Screening crystals that contain manganese by maximum zone-centre phonon frequency without LO shift

Among 13 crystals that contain manganese, one with a maximum zone-centre phonon frequency without LO shift of 307.41 cm⁻¹ to within 10.00 cm⁻¹ is sought. Each candidate in turn is calculated with PET-OMat-S in UPET.

Earlier calculations give the mean nearest-neighbour distance of each candidate, as listed below.

```
candidate           mean nearest-neighbour distance (Å)
MnCr2Ni2Pt3 (Cmmm)                                 2.64
Mn3CdTe4 (P-3m1)                                   2.89
MnAlIn (Fmmm)                                      2.61
Mg3Mn (Cu3Au type)                                 3.03
MnAl9CdMo (P-6m2)                                  2.64
MnFeCo3Pt3 (R-3m)                                  2.65
MnFe3 (Cmmm)                                       2.44
LuMnRh2 (Heusler)                                  2.77
TaMnP (P4/nmm)                                     2.43
MnZn3Cd2O6 (P3m1)                                  2.04
Sr2HfMnO6 (P4/mmm)                                 2.13
TiMnRhGe (F-43m)                                   2.59
MnFe2Co8Pt (Pmm2)                                  2.50
```

Previous results for crystals that contain manganese show mean nearest-neighbour distance and maximum zone-centre phonon frequency without LO shift mostly moving in opposite directions, those with a larger mean nearest-neighbour distance having a lower maximum zone-centre phonon frequency without LO shift. This guides the selection.

The search starts with LuMnRh2, which gives 178.85 cm⁻¹. Too low a result calls for a smaller mean nearest-neighbour distance. The choice falls on MnFe2Co8Pt, whose mean nearest-neighbour distance is 2.50 Å, and it gives 275.35 cm⁻¹. A straight line through the last two results puts the target at a mean nearest-neighbour distance of about 2.41 Å. Among the crystals left, TaMnP comes nearest, with 2.43 Å, and it gives 393.42 cm⁻¹. By a linear estimate, a mean nearest-neighbour distance of about 2.48 Å should meet the target. Among the remaining crystals, MnFe3 lies nearest with 2.44 Å. Its result is 307.43 cm⁻¹. It is thus the crystal that was looked for.